Which of 10 films with (010) faces has an ionisation energy of 5.35 eV, within 0.08 eV? I calculated the ionisation energy for one candidate at a time, using HSE06@PBE in GPAW. The structures used here were relaxed beforehand with PBEsol. Earlier calculations already give the band gap of every candidate. They are listed below.

| candidate | crystal structure | film | band gap (eV) |
|---|---|---|---|
| Si2Sn(010) | Imm2 | 6.1 Å, H-capped | 1.7 |
| Al3InAs4(010) | Cm | 4.1 Å | 2.5 |
| Al4Ga3In2N9(010) | – | 14 Å, In at the surface | 1.3 |
| ZrHfO4(010) | Pmmn | 3.6 Å | 5.5 |
| MgZn2CdO4(010) | Cm | 5.0 Å | 3.1 |
| GaInN2(010) | Pmc2_1 | 17.5 Å | 1.4 |
| Al2In3As2P3(010) | Cm | 8.2 Å | 2.0 |
| Li2AlGaO4(010) | C2/m | 4.3 Å | 3.7 |
| Ge5Te4S(010) | Cm | 6.1 Å | 0.8 |
| MgSiN2(010) | Pna2_1 | 12.9 Å | 4.3 |

For films with (010) faces, earlier results show a higher ionisation energy mostly in those with a larger band gap. The search follows this.

1. The search begins with Al3InAs4(010), whose ionisation energy is 5.90 eV.
2. The result is above the target, so I took GaInN2(010), with a smaller band gap of 1.4 eV. It gives 5.88 eV.
3. That is too high, so the next candidate has a smaller band gap: Ge5Te4S(010), at 0.8 eV. It gives 4.91 eV.
4. A linear estimate through the last two results puts the band gap at about 1.1 eV. The nearest remaining crystal, Al4Ga3In2N9(010) at 1.3 eV, gives 5.33 eV.

This is the crystal I was looking for, so the search ends here.